Locating a target Young's modulus among crystals that contain mercury

The search concerns 9 crystals that contain mercury, of which one with a Young's modulus of 56.0 GPa (within 0.9 GPa) is wanted. Each Young's modulus is calculated separately with PET-MAD-S 1.6 in UPET 0.3.1. The table below lists the volume per atom of the candidates as known from earlier calculations.

| candidate | volume per atom (Å³) |
|---|---|
| Cd6Hg2Te6SeS (R3m) | 33.18 |
| K4HgAs2 (R-3m) | 38.11 |
| InHgPt (P3m1) | 22.25 |
| MgCdHg2S4 (Pmm2) | 25.05 |
| Cu2HgPbS4 (I-42m) | 22.19 |
| MgZnCd6Hg2Te10 (Pm) | 34.41 |
| ZnCdHgTe3 (Imm2) | 32.93 |
| Hg2SeS (P-4m2) | 27.93 |
| Mg4Zn2CdHgS8 (Cm) | 22.58 |

Earlier results for crystals that contain mercury show that a larger volume per atom mostly goes with a lower Young's modulus. This is used to guide the choice.

The first candidate is ZnCdHgTe3, for which a Young's modulus of 43.1 GPa is obtained. As the value is too low, MgCdHg2S4 is calculated next, its volume per atom being smaller at 25.05 Å³. The result is 40.4 GPa. The result for MgCdHg2S4 moved away from the target, against the rule of thumb, so the volume per atom is not all that counts. The search is continued. As the value is too low, Cu2HgPbS4 is calculated next, its volume per atom being smaller at 22.19 Å³. The result is 56.2 GPa. The target is met by this crystal, so no further candidates are examined.